### Formation energy of GeSnSe4 (single layer) as a function of share of Se replaced by Te

Calculations in MACE with MACE-MPA-0 are used here. They should find the share of Se replaced by Te at which GeSnSe4 (single layer) reaches a formation energy of -0.1781 eV/atom, within 0.0100 eV/atom. The choice of settings is fixed. Calculations can be done at 0, 25, 50, 75 and 100 %, and at no other values.

First try: 50 %. This gives -0.1008 eV/atom. Above target. To learn which way to move, a second run is made at 25 %. It gives -0.1833 eV/atom. Close enough. The target of -0.1781 eV/atom is reached, and the search ends after two runs. Interpolating between the runs, the value would be exactly -0.1781 eV/atom near 26.6 %.